Which of 15 crystals that contain germanium has a formation energy of 0.52 eV/atom, within 0.10 eV/atom? We answer this by calculating one candidate at a time with PBE in GPAW 26.7.0.

For each candidate, the volume per atom is known from previous calculations, as listed here.

```
candidate   structure  volume per atom (Å³)
Zr4ZnGeC2       P-6m2                  16.8
NaInGeF6        F-43m                  16.5
Ge5C3           P-43m                  14.9
SiGeO4         I4_1md                   8.9
Si5Ge4PbC2         Cm                  19.2
SiGe5N8         F-43m                  10.0
GeSnO4           P2_1                  16.8
PtGe             Pnma                  16.8
Sc2Ge2B        I4/mmm                  19.0
ZnAuGe2        Pmn2_1                  19.0
Mg2Ge2AsP3         C2                  23.3
Ge13Sn             Cm                  24.8
Ge3SnPb3C          Cm                  28.3
Si2GeCO8           P3                  14.1
Ge2Sn            Imm2                  27.8
```

To guide the choice, we rely on a trend seen in earlier results for crystals that contain germanium: where the volume per atom is larger, the formation energy is mostly higher as well.

We start with Ge2Sn and obtain a formation energy of 0.03 eV/atom. We are below the target and go to a larger volume per atom: the calculation for Ge3SnPb3C, with a volume per atom of 28.3 Å³, yields 0.51 eV/atom. Hence this crystal is the one we set out to find, and the search ends.